# Among platinum-doped crystals, one crystal with the wanted substitution energy

Calculations with HSE06 in the unnamed code are made for one candidate after another, to find which of 12 platinum-doped crystals has a substitution energy of 7.7 eV within 0.4 eV.

Values of distance to the site's neighbours from prior calculations are available for all candidates:

```
candidate  crystal structure                      defect  mean distance to neighbours (Å)
SiO2                P4_2/mnm  Pt-doped, cell of 48 atoms                            1.932
AlPd               CsCl type  Pt-doped, cell of 32 atoms                            2.643
Ti5Ni4P4                I4/m  Pt-doped, cell of 26 atoms                            2.621
Ni2Si3              P6_3/mmc  Pt-doped, cell of 30 atoms                            2.472
Ga5Ni                 I4/mcm  Pt-doped, cell of 24 atoms                            2.652
TiCo2            cubic Laves  Pt-doped, cell of 24 atoms                            2.443
IrSn2               fluorite  Pt-doped, cell of 24 atoms                            2.784
In7Pd3                 Im-3m  Pt-doped, cell of 40 atoms                            2.803
PbTiO3                  P4mm  Pt-doped, cell of 30 atoms                            1.988
V3Co                   Pm-3n  Pt-doped, cell of 32 atoms                            2.629
Ge3N4                 P6_3/m  Pt-doped, cell of 28 atoms                            2.000
TiAu                  P4/nmm  Pt-doped, cell of 32 atoms                            2.965
```

For platinum-doped crystals, previous results indicate that the substitution energy is mostly lower where the distance to the site's neighbours is larger. Candidates are chosen accordingly.

1. Starting with Pt-doped V3Co, the result is -1.7 eV.
2. This is too low, so a crystal with a smaller distance to the site's neighbours is taken next: Pt-doped SiO2, whose distance to the site's neighbours is 1.932 Å. It gives 7.7 eV.

The crystal therefore meets the requirement, and the search stops after two runs.